We set out to find which of 9 crystals that contain titanium has a density of 5.69 g/cm³, within 0.09 g/cm³, calculating the density with PET-OMat-S+D3(BJ) in UPET 0.3.1 for one candidate at a time.

For each candidate we already had the mean atomic mass, as shown in the following table.

<table>
<tr><th>candidate</th><th>structure</th><th>mean atomic mass (u)</th></tr>
<tr><td>MgTiO3</td><td>I4/mcm</td><td>24.0</td></tr>
<tr><td>TiO2</td><td>rutile</td><td>26.6</td></tr>
<tr><td>BaSrTi2O6</td><td>R3m</td><td>41.7</td></tr>
<tr><td>BaCaTi2O6</td><td>Fm-3m</td><td>36.9</td></tr>
<tr><td>TiSiO4</td><td>Cmmm</td><td>23.3</td></tr>
<tr><td>Mg2TiO4</td><td>spinel</td><td>22.9</td></tr>
<tr><td>Ba2ZrTiO6</td><td>Pmm2</td><td>51.0</td></tr>
<tr><td>HfTiI8</td><td>P2</td><td>124.2</td></tr>
<tr><td>TiNiSn</td><td>half-Heusler</td><td>75.1</td></tr>
</table>

For crystals that contain titanium, previous results indicate that the density tends to be higher where the mean atomic mass is higher, and the choice of the next candidate followed this trend.

A first calculation, for BaCaTi2O6, yielded a density of 5.01 g/cm³. This is too low, so we turned next to a crystal with a higher mean atomic mass, namely BaSrTi2O6, whose mean atomic mass is 41.7 u. It gave 5.50 g/cm³. With the value below the target, we moved to Ba2ZrTiO6, whose mean atomic mass of 51.0 u is higher, and found 6.01 g/cm³. After three runs, the search closes without finding the crystal it was looking for. The rule behind the search, applied to the results so far, calls for a mean atomic mass between 41.7 u and 51.0 u, but no candidate that remains untried lies within those bounds. Of the crystals computed, BaSrTi2O6 came closest, with 5.50 g/cm³.